Target: density of states near the Fermi level of 0.88 states/eV per atom, tolerance 0.02 states/eV per atom. Candidates: 10 films that contain vanadium. Method: r2SCAN. Program: the unnamed code. Calculations are made one candidate at a time. Values of mean nearest-neighbour distance for all candidates are available from earlier calculations and are given in the table.

| candidate | crystal structure | film | mean nearest-neighbour distance (Å) |
|---|---|---|---|
| VWN2(100) | Imm2 | 9.8 Å | 2.060 |
| V3Al2WC2(11-20) | P3m1 | 4.4 Å | 2.122 |
| VAl3(100) | I4/mmm | 7.5 Å | 2.633 |
| Ta2VC3(010) | Immm | 10.9 Å | 2.120 |
| ZrV2CN2(11-20) | P3m1 | 9.1 Å | 1.972 |
| VCoB2(100) | I-4m2 | 5.9 Å | 1.932 |
| V5S4(101) | I4/m | 8.8 Å | 2.311 |
| TiVSi2Ge2(110) | F222 | 6.2 Å | 2.431 |
| HfVSi4(010) | Amm2 | 3.6 Å | 2.412 |
| V2CoRhGe2(100) | Pmn2_1 | 7.4 Å | 2.324 |

Earlier results for films that contain vanadium show that those with a larger mean nearest-neighbour distance mostly have a higher density of states near the Fermi level. This guides the choice of candidates. The search begins with HfVSi4(010), which gives 0.95 states/eV per atom. The value is too high. V2CoRhGe2(100), with its smaller mean nearest-neighbour distance of 2.324 Å, is calculated next and yields 0.87 states/eV per atom. This crystal is the one sought, and the search ends.